At what biaxial strain in its plane does ZrSeS (single layer) get a mean nearest-neighbour distance of 2.6394 Å, within 0.0010 Å? Calculations with PET-OMat-S in UPET answer that. Settings other than 0, +1, +2 and +3 % could not be run, so only those values are covered.

At 0 %, the first calculation comes out at 2.6164 Å.

Here the physics helps: stretching a crystal usually moves its atoms apart. With the current value too low, the search moves to +2 %, giving 2.6315 Å.

Drawing a straight line through the last two points puts the target near +3.0 %. At +3 %, the closest setting available, the result is 2.6392 Å.

That is within tolerance of the target, so the search stops here.